Goal of this search: a lattice parameter c of 15.30 Å for Si2SnPb5 (P3m1), with a tolerance of 0.03 Å. The setting varied is pressure. Calculations use PBE in the unnamed plane-wave code. Only a limited set of settings is available. It consists of 0, 1.5, 3 and 6 GPa.

First try: 0 GPa. This gives 15.50 Å.

Here the result is too high. It is known that pressure usually shortens the lattice parameters. Following this, we try 1.5 GPa. It yields 15.31 Å. That is close enough to 15.30 Å. The search stops after two runs.